We want the shear strain between [1-100] and [11-20] at which GeTe (R3m) has a mean nearest-neighbour distance of 2.797 Å, give or take 0.002 Å. To find it we run HSE06 calculations with VASP. We're limited here, because the only settings available for a run are 0, +1.5, +3 and +4.5 %.

First we try +4.5 %. That gives 2.791 Å. An extreme setting was tried first, and its value is too low. The search therefore moves to the remaining side, starting with +1.5 %, which yields 2.806 Å. From the last two runs, a straight line suggests about +3.3 %. So +3 % is next, being the nearest we have, and it comes out at 2.802 Å. The target of 2.797 Å lies between the results for the neighbouring settings +3 % and +4.5 %, and since there is nothing available between them and neither result is within the tolerance, no setting meets the target. The closest is +3 %, with 2.802 Å. A straight line between the two would hit the target at about +3.7 %.